### Finding a crystal with a set surface energy among films that contain aluminium

Among 17 films that contain aluminium, the aim was a surface energy of 1.67 J/m² to within 0.07 J/m². Each candidate was calculated in turn with PET-OMat-S+D3(BJ) in UPET. From earlier calculations, the candidates had the following values of mean nearest-neighbour distance:

| candidate | crystal structure | film | mean nearest-neighbour distance (Å) |
|---|---|---|---|
| AlGaB2N4(010) | Cm | 7.1 Å | 1.6076 |
| AlGa4As3P2(11-20) | R3m | 3.9 Å | 2.3596 |
| Al2Ga2InSb5(11-20) | R3m | 6.6 Å | 2.6856 |
| AlGaCu2O4(11-20) | P-3m1 | 7.4 Å | 1.8506 |
| Y3AlN4(11-20) | R-3m | 5.0 Å | 2.1685 |
| Al4As3P(010) | Cm | 4.0 Å | 2.3647 |
| GaAlN2(11-20) | P3m1 | 4.8 Å | 1.8475 |
| Al2PN(11-20) | R3m | 5.2 Å | 1.9704 |
| Al4GaAs5(100) | Imm2 | 4.0 Å | 2.4146 |
| Al3InSb2P2(010) | Cm | 4.2 Å | 2.4211 |
| AlGa3As2P2(010) | Cm | 5.9 Å | 2.3756 |
| AlInAsP(010) | Pm | 6.1 Å | 2.4314 |
| AlGaInSb3(010) | Imm2 | 6.7 Å | 2.7112 |
| Al2InSbAs2(010) | Imm2 | 8.5 Å | 2.5360 |
| AlInSe3(11-20) | R3c | 13.3 Å | 2.4995 |
| AlIn2AsP2(100) | Imm2 | 8.3 Å | 2.4344 |
| AlB2AsP2(010) | Imm2 | 3.4 Å | 1.9843 |

We relied on a trend seen earlier for films that contain aluminium, where those with a larger mean nearest-neighbour distance mostly had a lower surface energy.

The first candidate was Al2Ga2InSb5(11-20), with a surface energy of 0.66 J/m². This was too low, so the next candidate had a smaller mean nearest-neighbour distance: AlB2AsP2(010), at 1.9843 Å. It gave 0.95 J/m². Too low: the next choice was AlGaB2N4(010), whose mean nearest-neighbour distance was smaller at 1.6076 Å. The result was 1.62 J/m². With this result the crystal was identified, and the search was complete.